Question: which of 12 crystals of four elements has a formation energy of −0.83 eV/atom, within 0.10 eV/atom? We calculate the formation energy with MACE-MPA-0 in MACE 0.3.16, one candidate at a time. Known mean nearest-neighbour distances of the candidates, from earlier calculations:

```
candidate	structure	mean nearest-neighbour distance (Å)
LaTaCd2N4	I-4m2	2.2135
Al2Tl2CoAu	R-3m	2.5920
CuAg2AsS4	Ama2	2.3144
Ti4In2BO	P-3m1	2.3564
Zn2CdTe2O	Cm	2.2814
Ba2H3NO6	P-62m	1.3814
CsYHf2O6	P4/mmm	2.2181
Zr2SiGeS8	Pmmm	2.4148
LaMgScO4	I4mm	1.9841
RbTaCuN2	P-4m2	2.2535
ScAl3Ga4O12	P1	1.8504
SrTi2PbO6	Amm2	1.9949
```

In earlier results for crystals of four elements, mean nearest-neighbour distance and formation energy mostly rise together: a larger mean nearest-neighbour distance, a higher formation energy. That tells us where to look. We start with LaMgScO4, which gives −3.11 eV/atom. The result is below the target, so we move to a larger mean nearest-neighbour distance. Al2Tl2CoAu has 2.5920 Å and gives −0.03 eV/atom. The last two results, on a straight line, point to a mean nearest-neighbour distance of about 2.4341 Å. Zr2SiGeS8 is closest with 2.4148 Å and gives −0.72 eV/atom. Join the last two results with a straight line and the target falls at a mean nearest-neighbour distance near 2.3866 Å. We take Ti4In2BO, with 2.3564 Å, and get −0.89 eV/atom. So Ti4In2BO is the answer, with −0.89 eV/atom. We needed four runs.